We want the pressure at which Mg2Ge (antifluorite) has an elastic constant C44 of 47.23 GPa, within 0.40 GPa. To find it, runs are made with PBEsol in Quantum ESPRESSO. Only the settings 0, 1.5, 3 and 4.5 GPa are available for calculation.

At 0 GPa, the starting point, the result is 41.77 GPa.

With the first run already at an end of the range and its value too low, there was just one direction left to go. Moving that way to 1.5 GPa gave 44.75 GPa.

The last two points, joined by a straight line, reach the target at about 2.7 GPa. The closest available setting, 3 GPa, gives 47.38 GPa.

Since this is close enough to 47.23 GPa, the search ends at this point.